There are 12 candidates, all of them crystals of space group C2/m. We want one with a shear modulus of 8.6 GPa, accurate to 2.0 GPa. The calculations use SevenNet-l3i5+D3(BJ), run in SevenNet 0.13.0.

Before starting, we collect the formation energy of each candidate. These results come from earlier calculations and appear in the table below.

| candidate | formation energy (eV/atom) |
|---|---|
| ZrHf2S6 | -1.68 |
| NaLiAl2O4 | -2.73 |
| Sb2Se5 | -0.06 |
| Na3Li3CdBr8 | -1.62 |
| LaTaPb2O6 | -2.37 |
| MgTiO3 | -2.97 |
| LaMg2TaO6 | -2.89 |
| MgHfTiO5 | -3.18 |
| LiBiCl4 | -1.37 |
| Hf2SnS6 | -1.31 |
| Sb2Te2Se | -0.19 |
| Sn3Se2S4 | -0.48 |

Earlier results for crystals of space group C2/m show a trend. Those with a higher formation energy mostly have a lower shear modulus. We use this to guide the choice. First we take MgTiO3. Its shear modulus is 64.8 GPa. The result exceeds the target. The next candidate should have a higher formation energy. We take Sn3Se2S4, whose formation energy is -0.48 eV/atom, and obtain 17.5 GPa. The last result lies above the target. We pick Sb2Se5, since its formation energy of -0.06 eV/atom is higher. Its result is 9.6 GPa. That is close enough to 8.6 GPa. This crystal is our answer.